Goal: a band gap of 1.45 eV (within 0.05 eV) for Si (diamond), reached by changing the thickness of a hydrogen-capped film with (001) faces. Calculations were done with vdW-DF-cx in SIESTA 5.4.2. The crystal structures had been relaxed with PBE before these calculations. Only the settings 5.5, 8.2, 10.9 and 13.7 Å were available for the runs.

Starting at 10.9 Å, we obtained 1.17 eV. Too low. With only one point the direction was unclear, so we ran a second calculation at 13.7 Å, which gave 1.00 eV.

The step had gone in the wrong direction, so we tried 8.2 Å on the other side. The result was 1.48 eV. The value was within the tolerance, so we stopped after three runs.